# Which pressure gives H4C8N (P-1) the wanted volume per atom?

The question here is at which pressure the volume per atom of H4C8N (P-1) reaches 9.299 Å³, within 0.090 Å³. Calculations with HSE06+D3 in VASP answer it. Keep in mind that we can only run the calculations at 0, 1, 2, 3 and 4 GPa, so the answer has to be one of those settings.

At 3 GPa, the starting point, the result is 8.961 Å³. The current result is too low, and pressure lowers the volume per atom. Putting those two together, the next setting to try was 1 GPa. It gave 9.755 Å³.

A linear estimate from the last two runs suggests 2.1 GPa. I ran the nearest available setting, 2 GPa, and got 9.299 Å³. This result is within the tolerance, which ends the search.